For CrFeBr6 (single layer), I look for the biaxial strain in its plane that brings the ionisation energy to 6.94 eV, with a tolerance of 0.01 eV. Each run is an rSCAN calculation in VASP. All structures come from an earlier relaxation with PBEsol. The settings at which I am able to carry out runs are -1.6, -0.8, 0, +0.8 and +1.6 %.

I start with a run at 0 % and obtain 7.03 eV. The value is too high. With only one run I cannot tell in which direction to move, so I try +1.6 % next and obtain 7.11 eV. If I draw a straight line through the last two results, it meets the target near -1.80 %. I run the closest available setting, -1.6 %, and obtain 6.94 eV. That meets the tolerance, and the search is complete.

The following table gives all of these runs in the order in which I made them.

\begin{tabular}{lr}
\hline
strain (\%) & ionisation energy (eV) \\
\hline
0 & 7.03 \\
1.6 & 7.11 \\
-1.6 & 6.94 \\
\hline
\end{tabular}